We now seek, among 12 crystals that contain oxygen, a crystal with an elastic constant C13 of 138 GPa, allowing 4 GPa. The elastic constant C13 is obtained with MACE-MPA-0 in MACE for one candidate after another.

Previous calculations provide the volume per atom for all candidates. They are shown in the table that follows.

| candidate | volume per atom (Å³) |
|---|---|
| CaSnO2 (R3m) | 17.2 |
| Zn2GeO4 (I-42d) | 12.6 |
| HfNbPb2O6 (P4mm) | 14.5 |
| Zr4HfO10 (R-3m) | 11.3 |
| Li2ZrWO6 (R3) | 11.3 |
| MgCuO2 (P-6m2) | 11.2 |
| BaY2FeO6 (R-3) | 15.7 |
| TiPbSO2 (P4/mmm) | 15.7 |
| KLaV2O6 (P4/mmm) | 12.0 |
| SrAs2O6 (P-31m) | 13.0 |
| CsBiO2 (R-3m) | 20.6 |
| NaNb2BiO6 (P4mm) | 13.5 |

Within crystals that contain oxygen, earlier results show a larger volume per atom mostly paired with a lower elastic constant C13, and this is what guides the choice here.

We begin with Zr4HfO10 and obtain 206 GPa. The result lies above the target. We therefore turn to a crystal with a larger volume per atom, namely HfNbPb2O6 (14.5 Å³), and obtain 75 GPa. By a linear estimate the target should lie at a volume per atom of about 13.0 Å³. No remaining candidate is closer than SrAs2O6, at 13.0 Å³, and its result is 47 GPa. Against expectation, SrAs2O6 ends up further from the target. The volume per atom is a guide, not a law, and the search continues. To bring the value up, we move to a smaller volume per atom and take KLaV2O6, at 12.0 Å³. The calculation gives 136 GPa. The calculation for KLaV2O6 gives 136 GPa, which meets the target. In all, four runs were needed.